Identification among crystals of space group C2/c of a crystal with a given density

The question addressed here is which of 11 crystals of space group C2/c reaches a density of 4.087 g/cm³, with a tolerance of 0.600 g/cm³. It is answered by calculating the density with PBE in VASP, candidate by candidate. The values of the mean atomic mass, known beforehand for all candidates, are given in the table below.

```
candidate	mean atomic mass (u)
Mg5Se2	39.92
Rb	85.47
ZrO2	41.07
NaCl	29.22
Sr	87.62
Re	186.21
B4C	11.05
Ta	180.95
NaH3	6.50
SbO2	51.25
Sn	118.71
```

In earlier results for crystals of space group C2/c, those with a higher mean atomic mass have, for the most part, a higher density. The selection of candidates takes this into account.

The search begins with Rb, for which the calculated density is 1.529 g/cm³.

Too low. The search turns to Sn, whose mean atomic mass of 118.71 u is higher, and finds 6.843 g/cm³.

From the last two results, a linear estimate suggests a mean atomic mass of about 101.47 u. The nearest candidate still available is Sr, with a mean atomic mass of 87.62 u. It returns 2.660 g/cm³.

The search ends here without a match. Judging by the results obtained so far and by the rule that guided the search, the crystal sought should have a mean atomic mass between 87.62 u and 118.71 u, yet none of the candidates not yet computed falls within that interval. The closest value found was that of Sr, at 2.660 g/cm³.